## Search for a given density among crystals of space group R3m that contain tellurium

The search looked for a density of 5.04 g/cm³, within 0.10 g/cm³, among 15 crystals of space group R3m that contain tellurium. Each candidate was calculated in turn in MACE at the MACE-MPA-0 level. For all candidates, the mean atomic mass was known beforehand:

| candidate | mean atomic mass (u) |
|---|---|
| LuTlTeSe | 146.48 |
| CuTeCN | 54.29 |
| ScTlTeSe | 113.98 |
| Mg4TeSe3 | 57.72 |
| Mg5Te4Se | 71.09 |
| CdPb6Te5Se2 | 153.68 |
| CdSnTe3 | 122.78 |
| Sc2TeSeO | 62.50 |
| Ga2GeTe | 84.92 |
| ZnHgTeSe | 118.14 |
| ScSb3Te2Se | 106.34 |
| Mg3HgTe4 | 97.99 |
| InAuTe2 | 141.75 |
| Cd3Hg2Te3Se2 | 127.92 |
| GdTlTeSe | 142.05 |

The search was guided by a trend seen earlier for crystals of space group R3m that contain tellurium: where the mean atomic mass was higher, the density was mostly higher as well.

For the first candidate, InAuTe2, the result was 6.61 g/cm³. To bring the value down, ScSb3Te2Se was calculated next, its mean atomic mass being 106.34 u and thus lower. The result was 6.05 g/cm³. Since the value exceeded the target, the next candidate was Mg5Te4Se, with a lower mean atomic mass of 71.09 u. Its result was 3.61 g/cm³. Taking a linear estimate through the two latest results, the target corresponded to a mean atomic mass of about 91.75 u. Mg3HgTe4 came nearest with 97.99 u and gave 4.62 g/cm³. The search stopped at this point. Its guiding rule, applied to the results obtained so far, pointed to a mean atomic mass between 97.99 u and 106.34 u. No untried candidate had a mean atomic mass in that interval. The nearest value found was 4.62 g/cm³, for Mg3HgTe4.